Task: among 12 crystals that contain hydrogen, locate one whose band gap lies within 0.2 eV of 2.4 eV. Each candidate gets its own LDA calculation in VASP.

Each candidate comes with a known mean atomic mass, as follows:

| candidate | structure | mean atomic mass (u) |
|---|---|---|
| CsH | CsCl type | 67 |
| NaH | CsCl type | 12 |
| InH | CsCl type | 58 |
| NaHF2 | R-3m | 15 |
| H3CCl | P1 | 10 |
| SrHI | P4/nmm | 72 |
| CaAlSiH | P3m1 | 24 |
| LiH | rock salt | 4 |
| RbCaH3 | R-3m | 26 |
| NaH | rock salt | 12 |
| NaH | R-3m | 12 |
| NiH | rock salt | 30 |

Among crystals that contain hydrogen, a higher mean atomic mass mostly goes with a smaller band gap, according to earlier results. The search uses this to pick candidates. We start with RbCaH3 and get 0.0 eV. Since the value is too low, we try LiH, which has a lower mean atomic mass (4 u). Result: 2.5 eV. That settles it. This crystal is the one sought, found after two runs.